This page records a search for the biaxial strain in the (11-20) plane that brings the band gap of YSc3O6 (R3) to 4.18 eV (tolerance 0.02 eV), using PBE in VASP. The only settings available for runs are 0, +1.5, +3 and +4.5 %.

I started at 0 %, which gives 4.29 eV. The next run uses +1.5 % and gives 4.19 eV. I chose it because the first run, made at the extreme setting, gave a result that was too high, so only settings on one side were left. This meets the target of 4.18 eV within the tolerance, and I stopped after two runs.